To identify a crystal with an electronic permittivity of 8.518 (tolerance 0.200) among 12 crystals of space group P-3m1, PBE calculations were run in Quantum ESPRESSO for one candidate at a time.

Earlier calculations had given the band gap of every candidate. These values are collected in the following table.

```
candidate,band gap (eV)
Hf2SN2,0.965
CsTlI2,2.874
KTlCl2,3.703
Sr2Li2Mg2O5,3.292
CsKI2,3.773
Y2SeO2,2.155
LaYO3,3.616
Na3I2Br,3.364
Rb2SnF6,5.220
Cs3Sb2I9,1.552
Y2O3,4.176
CaMg2As2,1.255
```

Earlier results for crystals of space group P-3m1 showed that those with a larger band gap mostly had a lower electronic permittivity. This guided the choice of candidates. A first calculation for Rb2SnF6 yielded an electronic permittivity of 2.095. The value was below the target. A crystal with a smaller band gap, Cs3Sb2I9 at 1.552 eV, was calculated next and yielded 5.159. The result was too low, so a crystal with a smaller band gap was chosen next: Hf2SN2, with a band gap of 0.965 eV. It gave 8.441. With this result, the crystal that was looked for had been found.